Out of 8 films that contain gallium, we want the one with an ionisation energy of 6.0 eV, within 0.1 eV. Calculations use PBEsol in GPAW and treat one candidate at a time. Earlier calculations give the mean nearest-neighbour distance of each candidate, as listed in the table below.

```json
[
  {"candidate": "BaGa2As2(010)", "crystal structure": "P2_1/c", "film": "14.8 Å", "mean nearest-neighbour distance (Å)": 2.5983},
  {"candidate": "GaCuTe2(110)", "crystal structure": "–", "film": "8 Å, Te at the surface", "mean nearest-neighbour distance (Å)": 2.5312},
  {"candidate": "Ga3AlAs4(11-20)", "crystal structure": "P3m1", "film": "8.0 Å", "mean nearest-neighbour distance (Å)": 2.4353},
  {"candidate": "Al2GaAs3(010)", "crystal structure": "Imm2", "film": "12.1 Å", "mean nearest-neighbour distance (Å)": 2.4490},
  {"candidate": "CsGaSe3(010)", "crystal structure": "P2_1/c", "film": "12.8 Å", "mean nearest-neighbour distance (Å)": 2.6323},
  {"candidate": "Ga2CS(11-20)", "crystal structure": "R3m", "film": "5.3 Å", "mean nearest-neighbour distance (Å)": 2.0569},
  {"candidate": "LiGaS2(100)", "crystal structure": "Pna2_1", "film": "9.8 Å", "mean nearest-neighbour distance (Å)": 2.2634},
  {"candidate": "AlGaInAs3(11-20)", "crystal structure": "P3m1", "film": "10.3 Å", "mean nearest-neighbour distance (Å)": 2.4774}
]
```

Among films that contain gallium, a larger mean nearest-neighbour distance has so far mostly gone with a lower ionisation energy. This guides the choice of the next candidate. Our first candidate, Al2GaAs3(010), gives 5.2 eV. As the value falls short of the target, the next candidate is chosen with a smaller mean nearest-neighbour distance. This is LiGaS2(100) (2.2634 Å), which yields 6.1 eV. This crystal matches the target of 6.0 eV, and the search ends after two runs.